### A search over the share of Sn replaced by Ti for a given lattice parameter a of SnO2 (Pa-3)

Task: find the share of Sn replaced by Ti that gave SnO2 (Pa-3) a lattice parameter a of 4.8834 Å, to within 0.0200 Å. The calculations were done with PBE in CP2K. Only 0, 25, 50, 75 and 100 % were open to calculation, so the answer had to be chosen from among these values.

At 25 %, the first calculation gave 5.1330 Å. As the first value was too high and its trend unknown, a second run was made at 0 %, which gave 5.2114 Å.

Since the last step had gone the wrong way, we tried 75 % instead, which gave 4.9760 Å. Moving the right way but not far enough, we took a further step to 100 %. It gave 4.8957 Å. The value was within the tolerance of the target, which ended the search.